The question for Ca2ZrSnO6 (Fm-3m) is at which pressure its density reaches 5.22 g/cm³, within 0.02 g/cm³. We are answering it with PET-MAD-S 1.6+D3(BJ) calculations in UPET. We can carry out the calculations at 0, 5, 10, 15 and 20 GPa, and at no other settings.

We started at 0 GPa and got 4.81 g/cm³.
Our current value is too low, and pressure raises the density. That tells us which side to search, so the next setting was 5 GPa, giving 4.95 g/cm³.
Drawing a straight line through the last two results puts the target near 14.6 GPa. We ran the closest available setting, 15 GPa, and got 5.18 g/cm³.
Right direction, not far enough yet. Going on to 20 GPa, we get 5.29 g/cm³.
We have run out of settings to try. 15 GPa and 20 GPa sit next to each other and their results straddle 5.22 g/cm³, but neither is close enough. The better of the two is 15 GPa, giving 5.18 g/cm³. A linear estimate places the target near 16.8 GPa.